# Selecting among crystals of three elements by mean nearest-neighbour distance

Among 14 crystals of three elements, one with a mean nearest-neighbour distance of 1.36 Å, within 0.03 Å, is sought. Calculations use PBEsol in VASP 6.6.1, one candidate per run.

Each candidate's mean atomic mass is known in advance:

| candidate | structure | mean atomic mass (u) |
|---|---|---|
| CoIr3W2 | R-3m | 167.2 |
| TaNbP2 | P4/mmm | 84.0 |
| Y4InN5 | Immm | 54.0 |
| Na2IrO3 | C2/m | 47.7 |
| Al3BAs4 | P-43m | 48.9 |
| LaPtSn | P-62m | 150.9 |
| VSO | Cmmm | 33.0 |
| TbLuCr4 | F-43m | 90.3 |
| MnRhSi | Pnma | 62.0 |
| AgH2N | I-4 | 31.0 |
| WMo2N3 | C2/m | 69.6 |
| HfTiN2 | P4/nmm | 63.6 |
| Ti2CuW | P4/mmm | 85.8 |
| Co2Pd3Si10 | I4/mmm | 47.9 |

Among crystals of three elements, a higher mean atomic mass has mostly gone with a larger mean nearest-neighbour distance in earlier results. The search uses this to choose candidates.

First run: VSO, giving 2.05 Å. AgH2N follows, chosen for its lower mean atomic mass of 31.0 u. Result: 1.36 Å. The result lies within the tolerance, so the search stops at this crystal.